The 15 candidates are crystals that contain indium, and the aim is a longitudinal speed of sound of 3.623 km/s within 0.200 km/s. Calculations use SevenNet-l3i5 in SevenNet 0.13.0, one candidate per run. Earlier calculations give the following values of mean nearest-neighbour distance for the candidates.

| candidate | structure | mean nearest-neighbour distance (Å) |
|---|---|---|
| Y4InCu3 | Im-3m | 3.099 |
| Y2Sc3InN6 | P3m1 | 2.327 |
| Al3GaIn2As3N3 | Cm | 2.098 |
| GaInP2N4O2 | P1 | 1.683 |
| YSc2InN4 | I4/mmm | 2.306 |
| Ga5InAs6 | P31m | 2.504 |
| Ga3In3TeSe5 | Pm | 2.830 |
| YSc2In2N5 | P1 | 2.283 |
| YIn2BiO6 | P-3m1 | 2.188 |
| AlIn3N4 | P3m1 | 2.071 |
| AlGaIn2O4 | P-3m1 | 2.070 |
| InN | rock salt | 2.355 |
| InAs | rock salt | 2.879 |
| VInSi2O8 | I-4m2 | 1.713 |
| AlInFe2Co4 | P4/nmm | 2.499 |

Previous results for crystals that contain indium indicate that a larger mean nearest-neighbour distance mostly comes with a lower longitudinal speed of sound. Candidates were chosen with this in mind.

1. A first calculation, for VInSi2O8, gives 7.718 km/s.
2. To bring the result down, InAs is calculated next, with a larger mean nearest-neighbour distance of 2.879 Å. It gives 3.624 km/s.

This crystal is the one sought, and the search ends.